**Searching crystals of space group I-42m for a target band gap**

Among 8 crystals of space group I-42m, we look for one whose band gap equals 0.6 eV to within 0.1 eV. The band gap is calculated with r2SCAN+rVV10 in VASP 6.6.1, one candidate after another. The starting point for these calculations was a set of structures already relaxed with PBEsol.

For each candidate the mean atomic mass is already known, as the following table shows.

```json
[
  {"candidate": "HfTi3O8", "mean atomic mass (u)": 37.51},
  {"candidate": "BaSrZr2O6", "mean atomic mass (u)": 50.34},
  {"candidate": "SrTi2PbO6", "mean atomic mass (u)": 48.65},
  {"candidate": "AlIn3Sb4", "mean atomic mass (u)": 107.31},
  {"candidate": "Zr3HfO8", "mean atomic mass (u)": 48.35},
  {"candidate": "SrSn2PbO6", "mean atomic mass (u)": 62.82},
  {"candidate": "K3NbO8", "mean atomic mass (u)": 28.18},
  {"candidate": "AlIn3As4", "mean atomic mass (u)": 83.89}
]
```

For crystals of space group I-42m, earlier results suggest that the mean atomic mass and the band gap tend to move in opposite directions: a higher mean atomic mass mostly comes with a smaller band gap. This helps us choose among the candidates. Beginning with K3NbO8, we find a band gap of 3.3 eV. This is too high, so a crystal with a higher mean atomic mass is chosen next: AlIn3As4, with a mean atomic mass of 83.89 u. It gives 0.7 eV. This crystal thus meets the target of 0.6 eV within the tolerance, and the search is complete after two runs.